Target: a density of 7.506 g/cm³ for Ni2SiGe (P2_1/m), within 0.010 g/cm³. The setting varied is biaxial strain in the (001) plane, and each run uses LDA in CP2K. The available settings are limited to -2, -1, 0, +1 and +2 %.

The search starts at +2 %, which gives 7.374 g/cm³. Because stretching a crystal usually lowers its density, a value that is too low points towards 0 %. That setting yields 7.507 g/cm³. This is within the tolerance, so the search ends.